The volume per atom of GaB3N4 (Imm2) is to be brought to 9.894 Å³, within 0.070 Å³, by choosing the pressure. Each run is an r2SCAN+D3(BJ) calculation in VASP. Only 0, 2, 4, 6 and 8 GPa may be used as settings for the runs.

A first calculation at 0 GPa yields 10.425 Å³. The current result is too high. Given that pressure lowers the volume per atom, 2 GPa is the sensible next choice, and it yields 9.910 Å³. That is close enough to the target, so we stop here.